## Search among crystals of the Cu3Au type for a target Fermi velocity

Question: which of 13 crystals of the Cu3Au type has a Fermi velocity of 12.986 ×10⁵ m/s, within 0.400 ×10⁵ m/s? The Fermi velocity is calculated with LDA in GPAW 26.7.0, one candidate at a time. Known mean nearest-neighbour distance, taken from earlier calculations, per candidate:

\begin{tabular}{lr}
\hline
candidate & mean nearest-neighbour distance (Å) \\
\hline
LiAu3 & 2.807 \\
CdAu3 & 2.895 \\
NbIr3 & 2.724 \\
VIr3 & 2.663 \\
ScPt3 & 2.772 \\
MgIn3 & 3.177 \\
Ni3Sn & 2.569 \\
NbW3 & 2.834 \\
LuPd3 & 2.813 \\
TaIr3 & 2.727 \\
AlFe3 & 2.507 \\
TiPd3 & 2.710 \\
Al3Rh & 2.700 \\
\hline
\end{tabular}

In earlier data on crystals of the Cu3Au type, candidates whose mean nearest-neighbour distance is larger mostly also have a Fermi velocity that is higher. The next pick relies on this.

Starting with TiPd3 gives a Fermi velocity of 2.147 ×10⁵ m/s. Below the target. A larger mean nearest-neighbour distance is needed, so MgIn3 comes next, with 3.177 Å. Its result is 13.061 ×10⁵ m/s. That matches 12.986 ×10⁵ m/s. Search done after two runs.